## Finding the biaxial strain in the (001) plane for a target in-plane stress in InCuAgAu (Pmm2)

For InCuAgAu (Pmm2), the biaxial strain in the (001) plane is varied until the in-plane stress reaches 1.382 GPa, within 0.100 GPa. Each value comes from PET-MAD-S 1.6 in UPET. Settings available for runs: -1.6, -0.8, +0.8 and +1.6 %. Intermediate values are not covered.

The first run, at -0.8 %, gives -0.273 GPa.

The current result is too low, and more stretching needs more tensile stress. The search therefore moves to +0.8 % and obtains 0.824 GPa.

The last two runs, joined by a straight line, point to about +1.61 %. The closest setting we can use is +1.6 %, giving 1.430 GPa.

This is within the tolerance, so the search ends.